The workflow varies the pressure for CdCu2SnO4 (P-3m1). It stops when the calculated volume per atom is within 0.1 Å³ of 12.8 Å³. All runs use MACE-MPA-0 in MACE 0.3.16. Only the settings 0, 5, 10, 15 and 20 GPa are available for runs.

At 15 GPa, the first run gives 13.3 Å³. The value so far is too high. Since pressure lowers the volume per atom, the next setting is taken from the side this points to. That setting is 20 GPa. It gives 12.9 Å³. The target of 12.8 Å³ is reached within the tolerance. The search stops after two runs.